# Candidate selection for a required minimum optical phonon frequency among crystals of space group R3m

This memo sets out a search among 14 crystals of space group R3m for a minimum optical phonon frequency of 99.22 cm⁻¹ within 4.00 cm⁻¹, calculating one candidate at a time with PET-MAD-S 1.6 in UPET 0.3.1.

The volume per atom of each candidate is known from earlier calculations and is listed below.

| candidate | volume per atom (Å³) |
|---|---|
| BaAg4SbP | 23.07 |
| TiTa2NbC4 | 10.92 |
| NbSi3C4 | 11.26 |
| LuCuPF | 15.14 |
| Zn5Te4Se | 27.35 |
| SiGe9 | 22.64 |
| ZnHg4Se5 | 28.31 |
| GePb5C4 | 21.24 |
| Ti4TaC2N3 | 10.02 |
| AgAuSn | 20.40 |
| GaInAs2 | 25.66 |
| Hf2Nb2C3N | 11.67 |
| Ga3In2N5 | 13.02 |
| TiWCN | 10.09 |

In crystals of space group R3m, earlier calculations show the minimum optical phonon frequency tending to be lower when the volume per atom is larger. Candidates are chosen with this in mind.

1. We began with GePb5C4, which gives 23.57 cm⁻¹.
2. This is below the target, so a crystal with a smaller volume per atom was chosen next: Ti4TaC2N3, whose volume per atom is 10.02 Å³. It gives 98.12 cm⁻¹.

This crystal meets the requirement, and no further candidates need checking.